# Determination of the strain along [010] under uniaxial stress at which Si2GeO6 (C2) attains a specified transverse strain

Which strain along [010] under uniaxial stress gives Si2GeO6 (C2) a transverse strain of 0.08 %, to a tolerance of 0.01 %? Runs with rigid-ion Morse in LAMMPS settle the question. The settings open to calculation are restricted to -1, -0.5, +0.5 and +1 %.

A first run at -0.5 % gives 0.04 %.

The value so far is too low. Since a crystal that is stretched in one direction usually shrinks across it, the next setting is -1 %, which gives 0.08 %.

This falls within the tolerance of the target, so the search ends.